The band gap of crystals of space group Cm and a search for a set value

Among 14 crystals of space group Cm, we look for one with a band gap of 1.4 eV, to within 0.1 eV. Candidates are calculated one after another with PBEsol in Quantum ESPRESSO 7.5. Before these calculations, all structures were relaxed with a different method, PBE.

For all candidates, the mean atomic mass is known in advance:

\begin{tabular}{lr}
\hline
candidate & mean atomic mass (u) \\
\hline
Ta5WC2N4 & 97 \\
AlGaInN3 & 42 \\
ZrHf2TiO8 & 52 \\
Al2GaInO6 & 33 \\
AlGaInP3 & 51 \\
Al3GaIn2N6 & 39 \\
AlGaInAs3 & 73 \\
Ta3WC2N2 & 97 \\
SiGe2Sn3C6 & 50 \\
In5BN6 & 56 \\
ScGaO3 & 33 \\
AlGaInSb3 & 96 \\
Al6Sb3As2P & 59 \\
TaNb3N4O4 & 48 \\
\hline
\end{tabular}

Among crystals of space group Cm, a higher mean atomic mass mostly goes with a smaller band gap, as earlier results show. The search uses this to pick candidates.

1. We start with SiGe2Sn3C6 and obtain 1.1 eV.
2. Below the target: the next choice is AlGaInN3, with a lower mean atomic mass of 42 u, giving 1.1 eV.
3. Too low, so we move to a lower mean atomic mass. For Al2GaInO6, with 33 u, the result is 2.6 eV.
4. A straight line through the last two results puts the target at a mean atomic mass of about 40 u. Of the remaining candidates, Al3GaIn2N6 comes nearest, at 39 u, and gives 1.4 eV.

The match is within the tolerance, so the search over crystals is complete.